# On the biaxial strain in the (0001) plane needed for a given in-plane stress in ZrHfSeC (R3m)

To find the biaxial strain in the (0001) plane that brings the in-plane stress of ZrHfSeC (R3m) to -5.624 GPa within 0.600 GPa, runs with SevenNet-0 in SevenNet are made at several settings. Runs could be performed at -2.4, -1.2, +1.2 and +2.4 % and at no other settings.

The first run, at +1.2 %, gives 2.855 GPa. Here the value was too high, and more stretching needs more tensile stress. The next setting chosen on that basis was -2.4 %, giving -5.952 GPa.

Since this is within the tolerance of the target value, the search was complete after two runs. Between the runs, interpolation gives about -2.27 % as the point where -5.624 GPa is reached exactly.